This search targets a shear modulus of 38 GPa (within 1 GPa) among 12 crystals that contain antimony. I calculate candidates one by one with r2SCAN+D3(BJ) in VASP 6.6.1.

The table gives the formation energy of every candidate, as obtained in earlier calculations.

```
candidate           formation energy (eV/atom)
Sb4Se3 (R-3m)                          −0.1873
Al2SbAs (P-4m2)                        −0.3686
AlSb (zinc blende)                     −0.2161
Al3GaSb2P2 (P-4m2)                     −0.3981
Sb2Te2Se (Cm)                          −0.1741
Sb2TeSe2 (C2/m)                        −0.2385
BiSbSe3 (R3m)                          −0.3517
Sb2Se3 (R-3m)                          −0.2763
Al4Sb3As (P-43m)                       −0.2853
SbAsTeSe2 (P2/m)                       −0.0927
SbAsTe3 (C2/m)                         −0.0441
In2SbAs (P-4m2)                        −0.2651
```

I guide the selection by a trend seen in earlier results for crystals that contain antimony: a higher formation energy mostly comes with a lower shear modulus.

1. For the first candidate, SbAsTeSe2, the calculation gives 21 GPa.
2. Since the value is too low, the next candidate should have a lower formation energy. I take BiSbSe3 (−0.3517 eV/atom), which yields 22 GPa.
3. The value lies below the target, so I select Al3GaSb2P2, with a lower formation energy of −0.3981 eV/atom. I find 41 GPa.
4. Following a straight line through the last two results, the target should lie near a formation energy of −0.3908 eV/atom. The closest remaining candidate, Al2SbAs at −0.3686 eV/atom, gives 38 GPa.

This crystal matches the target of 38 GPa within the tolerance, so it is the one I was looking for. The search took four runs.